To identify which of 16 crystals of three elements reaches an effective electron mass of 0.21 mₑ, within 0.05 mₑ, the candidates are calculated in turn with LDA in VASP 6.6.1. The crystal structures had been relaxed beforehand with PBEsol. For each candidate, the minimum direct gap from earlier calculations is shown in the table.

| candidate | structure | minimum direct gap (eV) |
|---|---|---|
| ZnCd3Te4 | P3m1 | 0.58 |
| Ba3In2O6 | I4/mmm | 1.42 |
| LaOF | R-3m | 4.17 |
| Ga4InP5 | R3m | 1.01 |
| LuTaO4 | Pnc2 | 3.70 |
| Si3Ge3N8 | R3 | 2.99 |
| SiSnC2 | P6_3mc | 2.42 |
| GeSO3 | P2_1/m | 3.18 |
| Ga5CuS8 | P-42m | 1.04 |
| K4Br3Cl | Im-3m | 3.92 |
| Cu4SO | P-43m | 1.17 |
| Al5BP6 | Cm | 1.40 |
| Zr2SnO6 | C2 | 3.69 |
| Na2WO4 | spinel | 4.91 |
| Cs4ZnCl6 | Im-3m | 3.80 |
| ScTaO4 | Pmn2_1 | 4.08 |

Earlier results for crystals of three elements indicate that a larger minimum direct gap mostly comes with a larger effective electron mass, and the candidates are chosen with this in mind.

The search starts with Na2WO4, giving 0.53 mₑ. The result exceeds the target, and a candidate with a smaller minimum direct gap is therefore chosen, namely K4Br3Cl (3.92 eV). It yields 0.33 mₑ. With a straight line through the last two results, the target is placed at a minimum direct gap of about 3.33 eV. Of the candidates left, GeSO3 is nearest, at 3.18 eV, and the result is 0.78 mₑ. For GeSO3, the value departs from the target against expectation. Evidently more than the minimum direct gap matters, and further candidates are calculated. Since the target has been exceeded, Al5BP6 is chosen for its smaller minimum direct gap of 1.40 eV, and it gives 0.33 mₑ. A minimum direct gap of about 0.93 eV is estimated for the target by a straight line through the last two points. Ga4InP5, with 1.01 eV, comes nearest and yields 0.10 mₑ. The last two results, joined by a straight line, suggest a minimum direct gap of about 1.20 eV. Among those left, Cu4SO (1.17 eV) is closest, and it gives 0.18 mₑ. The target value of 0.21 mₑ is reached with this crystal, after six runs in total.